A target volume per atom among crystals that contain silver

Among 10 crystals that contain silver, we look for one with a volume per atom of 14.4 Å³, within 0.3 Å³. The volume per atom is calculated for one candidate at a time with PBE+U in VASP 6.6.1.

Each candidate comes with a known mean atomic mass, as listed here.

| candidate | structure | mean atomic mass (u) |
|---|---|---|
| LuCo6AgO8 | R-3 | 47.8 |
| MnAlAg2F7 | Ima2 | 39.1 |
| Eu2AgSi3 | Fddd | 82.7 |
| Cu2Ag2SO | Cmm2 | 65.1 |
| MnCr3Ag4O8 | C2/m | 48.1 |
| CoAg2GeO4 | Pc | 51.4 |
| Eu2TaAg3N4 | C2/c | 86.5 |
| Mn3AgO2F6 | P2_1/c | 34.9 |
| Tl2CoAgF6 | C2/m | 69.0 |
| Mn3Ni4AgO12 | R-3 | 35.0 |

Earlier results for crystals that contain silver show that those with a higher mean atomic mass mostly have a larger volume per atom as well. This trend guides the choice among the candidates.

For Cu2Ag2SO, tried first, the volume per atom is 19.1 Å³.

Too high, so we move to a lower mean atomic mass. The choice is MnAlAg2F7, whose mean atomic mass is 39.1 u, and its result is 13.9 Å³.

This is too low, so the next candidate should have a higher mean atomic mass: LuCo6AgO8, with 47.8 u. It gives 11.5 Å³.

Against expectation, the result for LuCo6AgO8 is further from the target than before. The mean atomic mass is only part of the story, and the search proceeds. To bring the value up toward the target, we take CoAg2GeO4, with a higher mean atomic mass of 51.4 u. Its result is 14.3 Å³.

This result is within the tolerance, and so this crystal is the answer to the search.